### Search of crystals of two elements for a specified value of density

Calculations with PBE in VASP 6.6.1 are carried out on 12 crystals of two elements, one at a time, to find one with a density of 9.7 g/cm³, within 0.1 g/cm³.

The known values of mean atomic mass for the candidates are given below.

| candidate | mean atomic mass (u) |
|---|---|
| Ge2C (Fd-3m) | 52.42 |
| InPb (I-4m2) | 161.01 |
| Al3Ru2 (I4/mmm) | 56.62 |
| IrSn4 (Ccce) | 133.41 |
| Hg2B (rutile) | 137.33 |
| Pt2Si3 (P6_3/mmc) | 94.88 |
| NiMo2 (fluorite) | 83.53 |
| InAg3 (Cmmm) | 109.61 |
| NdSe (rock salt) | 111.61 |
| NdTe (rock salt) | 135.92 |
| MnB (Cmcm) | 32.87 |
| LaBi3 (Cu3Au type) | 191.46 |

The selection of candidates is guided by earlier results for crystals of two elements, in which a higher mean atomic mass mostly goes with a higher density.

1. The search begins with Hg2B. Its density is calculated to be 11.8 g/cm³.
2. This is too high, so a crystal with a lower mean atomic mass is chosen next: NiMo2, with a mean atomic mass of 83.53 u. It gives 8.7 g/cm³.
3. From the last two results, a linear estimate indicates a mean atomic mass of approximately 100.88 u. The next candidate is therefore Pt2Si3 (94.88 u), with the result 9.7 g/cm³.

The value agrees with the target of 9.7 g/cm³ within the tolerance, so this crystal is the one being looked for.